Goal: find, among 8 crystals with the zinc-blende structure, a crystal whose volume per atom is 26.95 Å³ within 0.50 Å³. Calculations use PBEsol+U in Quantum ESPRESSO, one candidate at a time. Already available for every candidate is the mean atomic mass, listed here.

| candidate | mean atomic mass (u) |
|---|---|
| HgS | 116.33 |
| ZnO | 40.69 |
| CdO | 64.20 |
| CdS | 72.23 |
| CuI | 95.22 |
| MgS | 28.18 |
| MgO | 20.15 |
| ZnS | 48.72 |

Within crystals with the zinc-blende structure, earlier results mostly pair a higher mean atomic mass with a larger volume per atom. The selection follows this. CdS is calculated first and gives 24.83 Å³. Below target, so the next pick is CuI, whose mean atomic mass, 95.22 u, is higher. Result: 26.95 Å³. This is the crystal we were looking for, so the search stops here.